PBEsol calculations in VASP are used to find at which share of Ge replaced by Ti the density of GeO2 (P3_121) equals 2.9 g/cm³, within 0.1 g/cm³. The accessible settings are limited to 0, 33.3, 66.7 and 100 %, and no intermediate values can be run.

The search starts at 33.3 %, which gives 3.5 g/cm³.

This is too high, and one run does not show which way to go, so a second run is made at 66.7 %. It gives 2.9 g/cm³.

This meets the target of 2.9 g/cm³ within the tolerance, and no further runs are needed after two runs.